Crystals of space group R3m: matching a target effective electron mass

The task is to find which of 9 crystals of space group R3m has an effective electron mass of 1.065 mₑ, within 0.030 mₑ. The effective electron mass is calculated for one candidate at a time, with MS2 in GPAW 26.7.0. Before these calculations, the structures had been relaxed with r2SCAN.

Earlier calculations supply the band gap. The table gives it for every candidate.

| candidate | band gap (eV) |
|---|---|
| NaGeNO | 0.7 |
| NaCNO | 4.8 |
| RbClO3 | 5.8 |
| Cs2SnBr3Cl3 | 2.4 |
| CsClO3 | 5.9 |
| AlTlAsP | 0.5 |
| CdSnTe2 | 0.7 |
| KClO3 | 5.6 |
| CdPbTe2 | 1.0 |

Earlier results for crystals of space group R3m show a trend. Those with a larger band gap mostly have a larger effective electron mass. This guides the choice. The rule applies only to crystals of space group R3m.

1. The opening candidate is CsClO3, with a result of 1.381 mₑ.
2. The result is too high. Next comes NaCNO, with a smaller band gap of 4.8 eV. Its value is 0.630 mₑ.
3. The last two results suggest, on a straight line, a band gap of about 5.4 eV. The nearest candidate still open is KClO3 (5.6 eV). Its result is 1.056 mₑ.

This is the crystal sought. The search is complete.